# Required volume per atom for a given pressure of CaMg (CsCl type)

For CaMg (CsCl type) I looked for the volume per atom that gives a pressure of -1.6 GPa, accepting a deviation of up to 0.2 GPa. The calculations were done with LDA in VASP. Only the following settings can be run: 24.123, 25.654, 27.186, 30.249, 31.193, 31.194 and 33.312 Å³.

My first setting was 27.186 Å³, which gives 1.7 GPa.

Status: the value is too high. From physics, a smaller volume means a higher pressure. I therefore ran 30.249 Å³ next, which returned -1.5 GPa.

That meets the target within tolerance. I ended the search after two runs.